Which biaxial strain in the (100) plane gives NbAs (I4_1md) a mean nearest-neighbour distance of 2.6448 Å? We accept results within 0.0030 Å. The calculations use ABINIT with PBE. We can only run the calculation at -3, -1.5, 0, +1.5 and +3 %. No other settings are available.

The first run, at 0 %, gives 2.6312 Å.

From physics we know that stretching a crystal usually moves its atoms apart. The current value is too low, so we move to +1.5 %. The result is 2.6446 Å.

The value matches 2.6448 Å within the tolerance, and no further run is needed.